Goal: a volume per atom of 12.09 Å³ for In2O3 (R-3c), within 0.10 Å³, by tuning the share of In replaced by V. Calculations: PBEsol in VASP. My runs have to be done at one of 0, 25, 50 and 75 %.

At 75 % the result is 10.51 Å³. My starting point was already at the end of the range, and the result there was too low. That leaves only one direction to go, so the next run was 25 %, which gave 12.03 Å³. That matches 12.09 Å³ within tolerance. Done.